Choosing the biaxial strain in the (10-10) plane that gives AlInSbAs (P3m1) a target maximum zone-centre phonon frequency without LO shift

The aim is to find the biaxial strain in the (10-10) plane at which the maximum zone-centre phonon frequency without LO shift of AlInSbAs (P3m1) reaches 330.64 cm⁻¹ within 0.60 cm⁻¹. Each run uses PBEsol in VASP 6.6.1. Only the settings -0.75, 0, +0.75 and +1.5 % are available for calculation.

At 0 %, the first run yields 337.17 cm⁻¹. The value lies too high. To find which way to go, the next run is at -0.75 %, and it gives 342.17 cm⁻¹.

A linear estimate gives about +0.98 %. The nearest setting that can be used is +0.75 %. It gives 335.99 cm⁻¹. The last two runs, joined by a straight line, point to about +2.05 %. The closest available setting, +1.5 %, gives 331.05 cm⁻¹. The target is met within the tolerance. The search ends with this run.